### Finding the number of layers that gives GaInSe2 (P-3m1) the wanted band gap

At which number of layers does GaInSe2 (P-3m1) have a band gap of 1.6 eV? We accept a deviation of 0.1 eV. The calculations use PBE+D3(BJ) in VASP. Only the settings 1, 2, 3 and 4 layers can be used for the runs.

First we calculate at 2 layers. This gives 1.1 eV. Too low. With only one run, the direction is unknown. So we try 3 layers next and get 0.8 eV. That was the wrong direction. The next run is at 1 layer, on the other side. It gives 1.6 eV. This is close enough to 1.6 eV. We stop after three runs.